We sought the pressure at which the band gap of Y3ZnTlP4 (P-43m) reached 0.968 eV to within 0.010 eV, using r2SCAN calculations in the unnamed plane-wave code. Runs were possible only at 0, 1, 2 and 3 GPa.

A first run at 0 GPa gave 1.208 eV. Because the first run, at an extreme setting, already gave a value that was too high, the search could only move in one direction. 2 GPa came next and gave 1.050 eV.

Following a straight line through the previous two runs to about 3.0 GPa, we ran at the nearest setting, 3 GPa, and obtained 0.968 eV. This was within the tolerance, and the search ended after three runs.